Among 10 crystals of space group Cmcm, a crystal with an electronic permittivity of 2.01, within 0.09, is sought. Candidates are calculated one after another with PBEsol, using VASP 6.6.1.

The minimum direct gap of each candidate is known from earlier calculations and is listed below.

| candidate | minimum direct gap (eV) |
|---|---|
| LiH2BrO | 4.51 |
| Ba2SrO3 | 2.63 |
| CsNaCl2 | 4.70 |
| SrO2 | 2.89 |
| SrHfO3 | 3.99 |
| NaIO2F2 | 4.33 |
| Na2SO4 | 5.28 |
| ScVO4 | 3.00 |
| NaMgF3 | 6.73 |
| CsAg2Br3 | 2.09 |

The choice of the next candidate is guided by earlier results for crystals of space group Cmcm, in which a larger minimum direct gap is mostly accompanied by a lower electronic permittivity.

The first calculation concerns Na2SO4. Its electronic permittivity comes out at 2.30. As the value is too high, a candidate with a larger minimum direct gap is selected, namely NaMgF3, with 6.73 eV. Its result is 1.98. With this result inside the tolerance, the search identifies this crystal as the one sought.